## Search for the biaxial strain in the (100) plane at which HfSnSe4 (C2/m) reaches a given density

For HfSnSe4 (C2/m), the biaxial strain in the (100) plane is varied until the density comes to 6.603 g/cm³ within 0.010 g/cm³. Runs use UPET 0.3.1 with PET-OMat-S+D3(BJ). Runs are possible only at 0, +1.2, +2.4 and +3.6 %.

Starting at 0 %, the result is 6.740 g/cm³. So far the value is too high. Given that stretching a crystal usually lowers its density, +2.4 % is run next and produces 6.608 g/cm³. With this result inside the tolerance, the search for 6.603 g/cm³ is complete.